# Search over biaxial strain in the (001) plane for a target volume per atom in CoNi3Si8 (Cmmm)

This search looks for the biaxial strain in the (001) plane at which CoNi3Si8 (Cmmm) has a volume per atom of 13.107 Å³, within 0.010 Å³. Each run uses WC in SIESTA 5.4.2. Runs are available only at -0.5, 0, +0.5 and +1 %.

At 0 %, the first run gives 12.938 Å³. So far the result is too low. Because stretching a crystal usually gives it more volume, the search moved to +0.5 %. That run gave 13.020 Å³. A straight line through the last two runs reaches the target at about +1.03 %. The nearest available setting is +1 %. It gives 13.104 Å³. This is within the tolerance of the target, so the search stops.